# Finding a suitable maximum gap near the Fermi level among point defects in crystals that contain nitrogen

The aim is to find, among 13 point defects in crystals that contain nitrogen, a crystal with a maximum gap near the Fermi level of 3.9 eV, allowing 0.1 eV. Calculations with PBEsol in GPAW are done for one candidate after another.

Earlier calculations provide the distance to the site's neighbours for all of the candidates, summarised in the table that follows.

```
candidate  crystal structure                      defect  mean distance to neighbours (Å)
B6PN5                   P31m                       25% C                           1.6124
Al3NO3                  R-3m  Ge-doped, cell of 28 atoms                           2.2655
SiGeN2O                   Cm                     12.5% S                           2.2207
Al2PN                     Cm                    16.7% Zn                           1.9848
Ge3N4                 P6_3/m                     6.25% C                           1.8998
NaSi2N3               Cmc2_1                      25% Cd                           2.6004
Si3N4                 P6_3/m                     6.25% O                           1.8089
Si3Ge3N8                  R3  In-doped, cell of 28 atoms                           2.0881
Ge2SiN4                   Pm  Sb-doped, cell of 28 atoms                           2.0344
SiGeSnN4                  Cm  In-doped, cell of 28 atoms                           2.1598
Si5GeN8                   Pm   B-doped, cell of 28 atoms                           1.6045
Al2B3N5                  R3m  Si-doped, cell of 40 atoms                           1.7656
HfSi4GeN8              F-43m                     12.5% O                           2.0266
```

The choice of candidates is guided by earlier results for point defects in crystals that contain nitrogen, in which a larger distance to the site's neighbours usually came with a smaller maximum gap near the Fermi level. Starting with In-doped Si3Ge3N8, we obtain a maximum gap near the Fermi level of 2.3 eV. Being below the target, this result leads us to B6PN5 with 25% C, which has a smaller distance to the site's neighbours of 1.6124 Å. The calculation returns 3.3 eV. Since the value is too low, we move to a crystal with a smaller distance to the site's neighbours, namely B-doped Si5GeN8 at 1.6045 Å. Its result is 3.9 eV. This crystal is therefore the one being looked for, and the search stops.